What strain along [001] under uniaxial stress brings the volume per atom of Ti2SiGe3 (C2) to 15.31 Å³, within 0.01 Å³? This was settled by calculations with PET-MAD-S 1.6, using UPET. Runs can only be carried out at the following settings: -1, -0.5, 0, +0.5 and +1 %.

A first run was made at 0 % and gave 15.35 Å³.

It is known that stretching a crystal usually gives it more volume. With the current value too high, the search was therefore moved to -1 %, where 15.28 Å³ was found.

The last two runs, joined by a straight line, reach the target at about -0.57 %. The run at -0.5 %, the nearest available setting, gave 15.31 Å³.

With this result the target of 15.31 Å³ is reached within the tolerance, and the search was ended after three runs.